### Finding the biaxial strain in the (0001) plane that gives TaNbWC3 (P3m1) a target mean nearest-neighbour distance

This section finds the biaxial strain in the (0001) plane that gives TaNbWC3 (P3m1) a mean nearest-neighbour distance of 2.2042 Å. The tolerance is 0.0007 Å. PBE calculations in GPAW 26.7.0 are used. The available settings are -1.5, -1, -0.5 and 0 %. No other settings can be run.

First run: 0 %, giving 2.2087 Å.

The current result is too high. It is known that stretching a crystal usually moves its atoms apart. This points to -1 %, which gives 2.1999 Å.

A straight line through the last two runs reaches the target at about -0.51 %. The nearest available setting is -0.5 %. It gives 2.2042 Å.

This value is within the tolerance of the target. The search took three runs in total.